### Dependence of the density of MgZn5O6 (C2) on the share of Zn replaced by Cd

This section determines the share of Zn replaced by Cd that brings the density of MgZn5O6 (C2) to 6.110 g/cm³, to within 0.040 g/cm³, using PBEsol as implemented in VASP. Calculations are available only at the settings 0, 20, 60, 80 and 100 %.

The first run, at 20 %, gives 5.476 g/cm³. This is too low. A single run does not show which way the setting should move, so a second run is made at 80 %. It gives 6.000 g/cm³. A linear estimate from the last two results places the target near 93 %. The closest setting that can be used is 100 %, and it yields 6.106 g/cm³. This meets the target of 6.110 g/cm³ within the tolerance, and the search concludes after three runs.

All of the runs described so far are collected in the following table in the order in which they were made.

| share replaced (%) | density (g/cm³) |
|---|---|
| 20 | 5.476 |
| 80 | 6.000 |
| 100 | 6.106 |